The aim of this search is to find which of 13 crystals of space group Pm that contain sulfur has a maximum zone-centre phonon frequency without LO shift of 308.36 cm⁻¹, within 3.00 cm⁻¹. The maximum zone-centre phonon frequency without LO shift is calculated with MACE-MPA-0 in MACE for one candidate at a time.

Earlier calculations provide the volume per atom of each candidate, and the table below summarises them.

| candidate | volume per atom (Å³) |
|---|---|
| Zr3HfS8 | 20.81 |
| NaLiMn2S4 | 21.91 |
| GaInTeS | 30.98 |
| MgCd5Se3S3 | 27.71 |
| Nb3V3S8 | 18.27 |
| MgHg3S4 | 26.13 |
| ZrHfTi2S8 | 19.29 |
| Hg8Te3Se2S3 | 31.80 |
| Mg3Zn4CdS8 | 22.02 |
| MgHg5Se3S3 | 28.39 |
| MgZn5Se3S3 | 22.47 |
| Al4Te2SeS | 29.13 |
| Mg8Te3Se2S3 | 28.22 |

For crystals of space group Pm that contain sulfur, it is known from earlier results that the volume per atom and the maximum zone-centre phonon frequency without LO shift mostly move in opposite directions: those with a larger volume per atom tend to have a lower maximum zone-centre phonon frequency without LO shift. This served as a guide in choosing.

The first candidate is Al4Te2SeS, and its maximum zone-centre phonon frequency without LO shift comes out as 378.68 cm⁻¹.

With the result too high, Hg8Te3Se2S3 is chosen next for its larger volume per atom of 31.80 Å³. It gives 224.22 cm⁻¹.

By a linear estimate from the last two runs, the target lies at a volume per atom of about 30.35 Å³. The calculation for the nearest remaining candidate, GaInTeS with 30.98 Å³, gives 307.32 cm⁻¹.

With this result the search is complete: this crystal is the one that was looked for, and it took three runs to find it.